Among 9 crystals of four elements, which one reaches a bulk modulus of 357.02 GPa, within 9.00 GPa? We calculate the bulk modulus with MACE-MPA-0 in MACE 0.3.16, candidate by candidate.

The volume per atom of every candidate is known from earlier calculations. Here they are.

| candidate | volume per atom (Å³) |
|---|---|
| KLaTi2O6 (Fm-3m) | 12.088 |
| Al2GaIn3N6 (Cm) | 13.323 |
| TiV2W3N6 (Imm2) | 9.483 |
| Sc2AlInN4 (P-4m2) | 13.791 |
| ZrTiMoN3 (P3m1) | 10.785 |
| HfTi2Ta2N5 (R3m) | 10.502 |
| MgZnCd2S4 (P222_1) | 23.788 |
| ScRuBi2O6 (R3) | 13.520 |
| Mg2Pb3SeS4 (R3m) | 23.960 |

Among crystals of four elements, a larger volume per atom mostly goes with a lower bulk modulus. Earlier results show this. It guides which candidate to try next.

We start with ScRuBi2O6. The result is 96.14 GPa.

The result is too low. TiV2W3N6 has a smaller volume per atom, namely 9.483 Å³. It comes out at 357.55 GPa.

That crystal meets the target of 357.02 GPa. The search ends after two runs.